**Finding the share of Na replaced by Cu that gives Na3CaYS4 (P-43m) its wanted mean nearest-neighbour distance**

This search asks at which share of Na replaced by Cu Na3CaYS4 (P-43m) reaches a mean nearest-neighbour distance of 2.5287 Å, within 0.0080 Å. VASP 6.6.1 with PBEsol supplies the values. Only the settings 0, 33.3, 66.7 and 100 % are available for a run, and the search stays within them.

The search begins at 0 %, which gives 2.6799 Å. The search starts at the end of the available range, but the value there is too high. As a result, every remaining candidate lies on one side, and 66.7 % comes next. It yields 2.5084 Å. The target falls between the values at 0 % and 66.7 %. We therefore choose 33.3 %, between the two, and get 2.5274 Å. With this value inside the tolerance, no further run is needed. The runs suggest, by interpolation, that exactly 2.5287 Å lies at about 33.0 %.

The next table sums up the runs in the order in which the text describes them.

```
share replaced (%)	mean nearest-neighbour distance (Å)
0	2.6799
66.7	2.5084
33.3	2.5274
```